### Finding the pressure that gives Y2Br3N (Ibam) a desired minimum direct gap

Calculations with r2SCAN in VASP 6.6.1 are used to determine the pressure at which Y2Br3N (Ibam) reaches a minimum direct gap of 3.593 eV, allowing a deviation of 0.004 eV. Calculations are available only at 0, 1.5, 3 and 4.5 GPa, so the answer can be given only in terms of these settings.

Starting at 0 GPa, the first run returns 3.506 eV. With the first run at one end of the range producing a value that was too low, only settings lying on one side were left to examine. Of these, 3 GPa came next, and the result was 3.582 eV. The direction was right but the step was too small, so the search moves on to 4.5 GPa, where the result is 3.595 eV. This falls within the tolerance around the target of 3.593 eV, so the search closes after three runs.